## Finding a crystal with a chosen volume per atom among crystals that contain phosphorus

The question here is which of 9 crystals that contain phosphorus has a volume per atom of 9.0 Å³, within 0.3 Å³. The volume per atom is calculated one candidate at a time with PBE in the unnamed plane-wave code.

Known values of the mean atomic mass for the candidates are collected in this table.

| candidate | mean atomic mass (u) |
|---|---|
| RbCrP2 (R-3m) | 50 |
| Ba3AlP (Pm-3m) | 94 |
| Ga3AsP2 (P3m1) | 58 |
| Ga3InP4 (Pm-3m) | 56 |
| GaP (rock salt) | 50 |
| BiSbP2 (P6/mmm) | 98 |
| Al5P2 (P-4m2) | 28 |
| GaP2 (I4_122) | 44 |
| PN (Pnma) | 22 |

In earlier results for crystals that contain phosphorus, crystals with a higher mean atomic mass were mostly found to have a larger volume per atom. This is taken into account when selecting the next candidate. For Ba3AlP, the first crystal calculated, the result is 47.0 Å³. The result lies above the target. We therefore move to a lower mean atomic mass and calculate PN (22 u), which yields 8.9 Å³. After two runs, PN gives 8.9 Å³ and satisfies the target of 9.0 Å³.